### Searching for a wanted minimum direct gap across crystals that contain arsenic

Here we search among 13 crystals that contain arsenic for a minimum direct gap of 0.775 eV. A result within 0.070 eV counts as a match. We calculate the candidates one after another with PBE in Elk. These calculations did not relax the structures themselves. The structures had already been relaxed with PBEsol.

For each candidate, the mean atomic mass is already available. The table below lists it.

```
candidate           mean atomic mass (u)
AlAs (wurtzite)                    50.95
AlBAs2 (R3m)                       46.91
AlIn2AsP2 (P3m1)                   65.58
Al4As3P (P3m1)                     45.46
Al2AsP (P-4m2)                     39.96
Li3As (P6_3/mmc)                   23.94
Al3InAs2P2 (P-4m2)                 50.94
Ga3SbAsP (Imm2)                    72.80
Al2SbAs (P-4m2)                    62.66
BAs (zinc blende)                  42.87
Mg2AsCl (P3m1)                     39.75
Al3As2P (I-4m2)                    43.63
Al2AsP (R3m)                       39.96
```

Earlier calculations on crystals that contain arsenic show a trend that guides our choice: crystals of this kind with a higher mean atomic mass mostly have a smaller minimum direct gap. First we take Li3As, for which the minimum direct gap is 1.858 eV. Since the value exceeds the target, the next candidate should have a higher mean atomic mass. The calculation for Al2AsP (P-4m2), whose mean atomic mass is 39.96 u, gives 1.459 eV. From a straight line through the two most recent results, we aim for a mean atomic mass of about 67.42 u. The nearest candidate left is AlIn2AsP2, at 65.58 u, and the calculation gives 0.701 eV. A straight line through the last two results puts the target at a mean atomic mass of about 63.08 u. Of the candidates left, Al2SbAs comes nearest, with 62.66 u, and it gives 0.736 eV. This matches the target of 0.775 eV, so this crystal is the one we were looking for. The search took four runs.